## Screening crystals that contain tin by minimum direct gap

I searched 10 crystals that contain tin for a minimum direct gap of 3.52 eV, allowing 0.10 eV. The calculations were made with HSE06@PBE in GPAW, one candidate after another. The calculations used crystal structures that had previously been relaxed with PBE.

The table below lists the mean atomic mass of each candidate, which was known beforehand:

```
candidate   structure  mean atomic mass (u)
MgSn2O3          P3m1                  51.6
GeSnSb4S8          Cm                  66.8
HfCd4SnO8        P2/m                  62.5
Ba3ZrSn2O9      P-3m1                  59.0
SnCO4            P2_1                  32.5
Rb2SnI6         Fm-3m                 116.8
SiSnCO6            P2                  28.3
GeSnS2            R3m                  63.9
HfAl2SnO6      P4/mmm                  44.7
HfZn4SnO8        P2/m                  49.1
```

In earlier results for crystals that contain tin, the mean atomic masses and minimum direct gaps mostly move in opposite directions, a higher mean atomic mass going with a smaller minimum direct gap. I used this when choosing among the candidates.

The first candidate was HfCd4SnO8, for which the minimum direct gap came out as 2.21 eV. Since this falls short of the target, I turned to a crystal with a lower mean atomic mass, namely HfAl2SnO6 (44.7 u), and obtained 3.17 eV. A straight line through the last two results puts the target at a mean atomic mass of about 38.2 u. Of the candidates left, SnCO4 comes nearest, at 32.5 u, and it gave 3.55 eV. That result identifies the crystal I was looking for, and no further candidates were examined.